## Screening nitrogen-doped crystals for a target gap between filled and empty levels

We search 9 nitrogen-doped crystals for a gap between filled and empty levels of 0.33 eV, allowing a deviation of 0.02 eV. The calculations, one candidate at a time, use PBEsol in the unnamed code.

The following table shows the change in volume per atom for each candidate, as obtained in earlier calculations.

```
candidate    crystal structure                     defect  change in volume (%)
LiNbO3                     R3c  N-doped, cell of 40 atoms                  0.54
ZrTiO4                  Pmc2_1  N-doped, cell of 24 atoms                  0.77
NiMoO4                    P2/c  N-doped, cell of 24 atoms                 -0.94
Cu2PdO4                 I4_1/a  N-doped, cell of 28 atoms                 -0.63
CaFe2Si4O12                 C2  N-doped, cell of 38 atoms                 -2.26
CsIO3                      R3m  N-doped, cell of 45 atoms                  0.15
PdS                     P4_2/m  N-doped, cell of 32 atoms                 -2.34
KAuS                      Cmcm  N-doped, cell of 24 atoms                 -0.15
Na2GaCoO4                 C2/m  N-doped, cell of 32 atoms                  0.46
```

For nitrogen-doped crystals, earlier results suggest that a larger change in volume per atom mostly goes with a larger gap between filled and empty levels. This trend helps us decide which candidate to try next.

The first candidate is N-doped NiMoO4, and the calculation gives 0.00 eV. That falls short of the target, so we move to N-doped ZrTiO4, which has a larger change in volume per atom of 0.77 %. The calculation gives 0.31 eV. With this result the search is over, because this crystal is the one being sought.